Choice of strain along [001] under uniaxial stress for a target density of states near the Fermi level in LiZnFe2As2 (P4mm)

We look for the strain along [001] under uniaxial stress at which LiZnFe2As2 (P4mm) has a density of states near the Fermi level of 0.49 states/eV per atom, within 0.01 states/eV per atom. The runs use PBE in GPAW with local orbitals. Runs can be carried out at -1, 0, +1 and +2 % and at no other setting.

Starting at 0 % gives 0.52 states/eV per atom.

This is too high. One run does not show which way to go, so a second run is made at +1 %. It gives 0.55 states/eV per atom.

Fitting a straight line to the last two runs gives roughly -1.0 %. The closest setting is -1 %, where the value is 0.49 states/eV per atom.

The deviation from the target 0.49 states/eV per atom is within the tolerance. The search ends here.